The aim of this series is to determine at which shear strain between [010] and [001] the minimum direct gap of Si5Ge (Pm) reaches 0.41 eV, within 0.01 eV. Calculations with PBEsol in GPAW are used to answer this. The available settings are limited to 0, +1.2, +2.4 and +3.6 %, and calculations at intermediate values are not possible.

The initial run was made at 0 % and produced 0.53 eV. The first run used the setting at one end of the range, and its value came out too high. That leaves only the settings on one side, so +1.2 % is tried next. It gives 0.50 eV. As the last step did not go far enough, though in the right direction, the next setting was +2.4 %. It produced 0.45 eV. A linear estimate from the last two results places the target at about +3.4 %. The run was made at +3.6 %, the closest setting available, and yielded 0.41 eV. The result is within the tolerance, so no further runs are required.